### Matching a required density of states near the Fermi level among crystals that contain indium

Which of 12 crystals that contain indium has a density of states near the Fermi level of 0.286 states/eV per atom, within 0.020 states/eV per atom? The density of states near the Fermi level is calculated with PBEsol in VASP, one candidate at a time. The table gives the mean nearest-neighbour distance of the candidates, known from earlier calculations.

```
candidate  structure  mean nearest-neighbour distance (Å)
BaInAg2         R-3m                                2.935
KInSeO          Pmm2                                2.356
LiIn2F6         P321                                2.016
InFePN          Pmm2                                2.006
YbInAu2      Heusler                                2.957
Mg2InPO2      I4/mmm                                2.185
Zr2InC      P6_3/mmc                                2.501
InB4As5          R3m                                2.123
Y2Mg3In3       P-6m2                                2.998
In4Au           Ccce                                2.831
ScTaInC       P6_3mc                                2.405
InB4Sb5          R3m                                2.330
```

The search is guided by a trend seen in earlier results for crystals that contain indium: where the mean nearest-neighbour distance is larger, the density of states near the Fermi level is mostly higher as well.

First comes YbInAu2. Its density of states near the Fermi level is 0.381 states/eV per atom. Too high, so the search moves to a smaller mean nearest-neighbour distance. The choice is In4Au, with 2.831 Å, which gives 0.376 states/eV per atom. The result is too high. A crystal with a smaller mean nearest-neighbour distance follows, Zr2InC at 2.501 Å, and gives 0.281 states/eV per atom. Its result meets the target of 0.286 states/eV per atom within the tolerance, and the search among the crystals ends.